The aim is to find the pressure at which SrTiO3 (cubic perovskite) has a band gap of 1.89 eV, to within 0.01 eV. Calculations were carried out with PBE in CP2K. Only the following settings can be computed: 0, 4, 8, 12 and 16 GPa.

A first calculation at 0 GPa gives a value of 1.81 eV. With the first run at the outermost setting and its value too low, only settings on the opposite side are left to consider. The next run, at 4 GPa, gives 1.85 eV. According to a straight line through the last two values, the target should be met at roughly 8.0 GPa. The run at 8 GPa, the nearest setting available, gives 1.89 eV. The result is within the tolerance, so no further runs are needed. The search required three runs in total.